## Which thickness of a film with (110) faces brings NiH (rock salt) to the wanted work function?

We calculate the work function of NiH (rock salt) with LDA in SIESTA at several values of the thickness of a film with (110) faces, and stop when it reaches 4.318 eV within 0.004 eV. These calculations start from structures that we relax beforehand with r2SCAN. At present the workflow accepts just the settings 3.9, 6.5, 9.1 and 11.7 Å.

The first run, at 11.7 Å, gives 4.353 eV.

At the outermost setting the first run gives a value that is too high. The remaining candidates all lie on one side, and the next run, with 6.5 Å, gives 4.316 eV.

This is within the tolerance, so the search ends.